The task was to find a crystal with a mean nearest-neighbour distance of 2.12 Å, within 0.03 Å, among 12 crystals of space group Cmmm. Calculations used PBEsol in the unnamed code, one crystal after another. We already had the mean atomic mass of all candidates. Here it is.

```
candidate   mean atomic mass (u)
Al3Ag5                     77.54
Cu3Ag                      74.63
V3RuO8                     31.82
NbNF                       41.97
TaMo                      138.45
Zr3NbC4                    51.83
ZrHfCo4Ni4                 74.02
V3WO8                      38.72
TiAl5Ru6                   65.77
BaZn3O4                    49.68
GdCoNi4                    75.16
SnPb5Se2S4                120.07
```

Earlier results for crystals of space group Cmmm showed a pattern. Those with a higher mean atomic mass mostly had a larger mean nearest-neighbour distance. This guided the choice. We started with TiAl5Ru6. It gave 2.57 Å. Above the target. A crystal with a lower mean atomic mass was needed. We took V3WO8 (38.72 u), which gave 1.92 Å. The linear estimate gave a mean atomic mass of about 47.04 u. BaZn3O4, at 49.68 u, was the nearest candidate left. Its result was 2.08 Å. Fitting a straight line to the last two results gave a mean atomic mass of about 52.42 u. The next run was on Zr3NbC4, with 51.83 u. The value was 2.28 Å. The search ended without a match. The results so far and the search rule put the wanted mean atomic mass between 49.68 u and 51.83 u. No untried candidate lay in that range. The closest result was that of BaZn3O4, at 2.08 Å.